LaYGa2O6 (R32), volume per atom. Want 11.467 Å³, within 0.009 Å³. Will scan strain along [0001] under uniaxial stress. PBEsol calculations in VASP 6.6.1. The available settings are -1, 0, +1 and +2 %. Nothing in between can be run.

First run at -1 %: 11.278 Å³. So far the value is too low. We know that stretching a crystal usually gives it more volume. That points to +1 %, which gives 11.403 Å³. A line through the last two points hits the target near +2.0 %. Closest option is +2 %. Got 11.467 Å³. Close enough to 11.467 Å³. Search done after three runs.